### Finding a crystal with a given electron affinity among films that contain arsenic

The search runs over 10 films that contain arsenic. The target electron affinity is 3.548 eV, within 0.040 eV. One candidate at a time gets an HSE06@PBE calculation in GPAW. One point on the geometry. The structures come from an earlier relaxation with PBEsol. We start from what earlier calculations give us. That is the band gap of every candidate, listed below.

<table>
<tr><th>candidate</th><th>crystal structure</th><th>film</th><th>band gap (eV)</th></tr>
<tr><td>AlBAsN(11-20)</td><td>R3m</td><td>9.8 Å</td><td>1.4</td></tr>
<tr><td>AlIn2As3(11-20)</td><td>P3m1</td><td>6.3 Å</td><td>1.0</td></tr>
<tr><td>LiAsSe2(110)</td><td>C2/m</td><td>10.8 Å</td><td>0.9</td></tr>
<tr><td>GaAlAs2(11-20)</td><td>R3m</td><td>8.0 Å</td><td>1.7</td></tr>
<tr><td>AlGaSbAs(11-20)</td><td>–</td><td>8 Å, Sb at the surface</td><td>1.0</td></tr>
<tr><td>In3AsP2(11-20)</td><td>P3m1</td><td>4.2 Å</td><td>2.3</td></tr>
<tr><td>Al6SbAs3P2(10-10)</td><td>P31m</td><td>12.0 Å</td><td>2.2</td></tr>
<tr><td>Ga3SbAs2(010)</td><td>Imm2</td><td>18.6 Å</td><td>1.1</td></tr>
<tr><td>GaInAsP(010)</td><td>Cm</td><td>4.1 Å</td><td>2.3</td></tr>
<tr><td>Ga5InAs6(10-10)</td><td>P31m</td><td>6.1 Å</td><td>1.5</td></tr>
</table>

Earlier results for films that contain arsenic show a trend. Those with a larger band gap mostly have a smaller electron affinity. We use this to guide the choice. The first candidate is GaAlAs2(11-20). Its electron affinity comes out at 3.855 eV. Too high. We move to Al6SbAs3P2(10-10), whose band gap is larger at 2.2 eV. That gives 3.565 eV. This meets 3.548 eV within the tolerance. So the search has found its crystal.